This section looks for the pressure at which the change in volume per atom of Ga3InSe3S (P3m1) comes to -7.818 % (to within 0.400 %). The calculations use rev-vdW-DF2 in VASP 6.6.1. Runs are possible at 1.5, 3, 4.5 and 6 GPa and at no other settings.

We begin at 6 GPa, which gives -12.426 %.

With the first run already at an end of the range and its value too low, there was just one direction left to go. Moving that way to 4.5 GPa gave -10.301 %.

The last two points, joined by a straight line, reach the target at about 2.7 GPa. The closest available setting, 3 GPa, gives -7.734 %.

This is within the tolerance of the target, and the search is complete.